We search for the biaxial strain in the (001) plane that sets the volume per atom of BaO (rock salt) to 21.4 Å³ within 0.1 Å³. Each run uses optB88-vdW in CP2K 2026.2. Calculations are available only at -2.4, -1.2, 0, +1.2 and +2.4 %.

We start at 0 %. This gives 22.1 Å³. The current result is too high. It is known that stretching a crystal usually gives it more volume. This points to −1.2 %, which yields 21.7 Å³. Fitting a straight line to the last two points gives roughly −2.1 %. The nearest setting we can use is −2.4 %. It returns 21.4 Å³. It matches 21.4 Å³ within the tolerance. The search ends after three runs.